Biaxial strain in the (001) plane required for a given volume per atom of SrTiO3 (cubic perovskite)

For SrTiO3 (cubic perovskite), the biaxial strain in the (001) plane was sought at which the volume per atom equals 12.776 Å³ to within 0.030 Å³, using CP2K with PBE. The runs are restricted to the settings 0, +1, +2 and +3 %.

At 0 %, the first calculation yielded 12.271 Å³.

It is known that stretching a crystal usually gives it more volume. Because the current value is too low, +2 % was chosen next, and it yielded 12.615 Å³.

From a straight line through the last two points, the target is expected at approximately +2.9 %, so the nearest available setting, +3 %, was used next, giving 12.795 Å³.

With this result inside the tolerance, the search was concluded after three runs.